At which strain along [001] under uniaxial stress does the volume per atom of CaSn3 (Cu3Au type) reach 26.68 Å³, within 0.02 Å³? Calculations with r2SCAN in the unnamed code answer this. The choice is limited to 0, +1, +2 and +3 %, since runs are possible only there.

The first run, at 0 %, gives 26.59 Å³.

+1 % comes next and gives 26.68 Å³. It was chosen because the value so far is too low and stretching a crystal usually gives it more volume. This meets the target of 26.68 Å³ within the tolerance after two runs.